Among 14 crystals that contain germanium, one with a mean nearest-neighbour distance of 2.569 Å, within 0.030 Å, is sought. Candidates are calculated one at a time with PBEsol in GPAW. The mean atomic mass of each candidate is already known:

```
candidate          mean atomic mass (u)
ZrSi2Ge2C (P3m1)                  50.78
Hg2Ge (I4_1/amd)                 157.94
InGeBiSe4 (I-4m2)                101.76
TiTaSiGe (Pmmm)                   82.38
CsRbGe2Br6 (Pm)                   84.31
HfGeSn2P4 (Cm)                    76.55
GeSnSeS (P3m1)                    75.59
Pt4Si3Ge (Pmn2_1)                117.15
Ge4SnS5 (Cm)                      56.95
GePb3 (C2/m)                     173.56
Si5Ge7 (P3m1)                     54.07
ZrPtGe2 (Pmc2_1)                 107.89
Ge2SnPbSe2S2 (P1)                 86.65
Si3Ge4Sn (Pmm2)                   61.69
```

Earlier results for crystals that contain germanium show that a higher mean atomic mass mostly goes with a larger mean nearest-neighbour distance. This guides the choice among the candidates.

1. First candidate: HfGeSn2P4, giving 2.407 Å.
2. This is too low, so a crystal with a higher mean atomic mass comes next: InGeBiSe4, with 101.76 u. It gives 2.785 Å.
3. A linear estimate from the last two results places the target near a mean atomic mass of 87.35 u. The closest remaining candidate is Ge2SnPbSe2S2, at 86.65 u, giving 2.628 Å.
4. By a straight line through the last two results, the target lies at a mean atomic mass of about 80.97 u. TiTaSiGe (82.38 u) is nearest and yields 2.579 Å.

With the result inside the tolerance of the target, this crystal is the one sought. The search took four runs.